# Which of the crystals that contain gallium has the wanted Young's modulus

Question: which of 10 crystals that contain gallium has a Young's modulus of 68 GPa, within 6 GPa? The Young's modulus is calculated with PET-OMAD-S in UPET 0.3.1, one candidate at a time. Earlier calculations give the formation energy of each candidate:

| candidate | formation energy (eV/atom) |
|---|---|
| AlGaBiAs (Pmm2) | -0.085 |
| Y3GaN4 (P-43m) | -1.212 |
| LaGa2 (P6/mmm) | -0.642 |
| Ga4SbAs2P (P-42m) | -0.256 |
| GaInBiAs (Pmm2) | -0.045 |
| Ga4P3N (P-43m) | -0.322 |
| GaSn2N (P6_3/mmc) | 0.255 |
| Y2Al3Ga3N8 (Pm) | -1.085 |
| YGa (Cmcm) | -0.697 |
| SrGa2Ir3 (P6/mmm) | -0.460 |

In earlier results for crystals that contain gallium, formation energies and Young's moduli mostly move in opposite directions. A higher formation energy thus suggests a lower Young's modulus.

YGa is calculated first and gives 95 GPa. To lower the result, the next crystal has a higher formation energy: SrGa2Ir3, -0.460 eV/atom, giving 201 GPa. Against the rule of thumb, the result for SrGa2Ir3 lies further from the target. Formation energy alone does not decide the outcome, and the search goes on. To lower the result, the next crystal has a higher formation energy: GaSn2N, 0.255 eV/atom, giving 55 GPa. The value falls short of the target, so the choice moves to a lower formation energy. GaInBiAs (-0.045 eV/atom) gives 48 GPa. Here the rule of thumb fails: GaInBiAs moved the result away from the target. Formation energy is not the whole story. The search goes on. To raise the result, the next crystal has a lower formation energy: AlGaBiAs, -0.085 eV/atom, giving 65 GPa. The search is over: this is the crystal sought. Total: five runs.